Matching a target entropy at 298 K within a set of crystals of space group R3m

The question addressed is which of 12 crystals of space group R3m reaches an entropy at 298 K of 11 J/(K·mol of atoms), within 1 J/(K·mol of atoms). The entropy at 298 K is obtained candidate by candidate from PET-OMAD-S calculations in UPET 0.3.1. Earlier calculations provide the mean nearest-neighbour distance for every candidate, as given in the following table.

```
candidate,mean nearest-neighbour distance (Å)
ZnHgS2,2.37
AlBPN,1.76
NiS,2.21
InBPN,1.81
MgHgS2,2.47
GaTlAsP,2.44
AlInAs2,2.50
AlBAsN,1.79
ZnHgSe2,2.50
ZnCdO2,2.01
Ga2PN,2.06
Al2CuAg,2.62
```

For crystals of space group R3m, earlier results indicate that the entropy at 298 K is mostly higher where the mean nearest-neighbour distance is larger. This trend is used to choose the next candidate.

The first calculation, for InBPN, gives 17 J/(K·mol of atoms). Since the result is too high, the search moves to a smaller mean nearest-neighbour distance. The candidate AlBPN, whose mean nearest-neighbour distance is 1.76 Å, gives 11 J/(K·mol of atoms). This crystal therefore meets the target of 11 J/(K·mol of atoms), and the search concludes after two runs.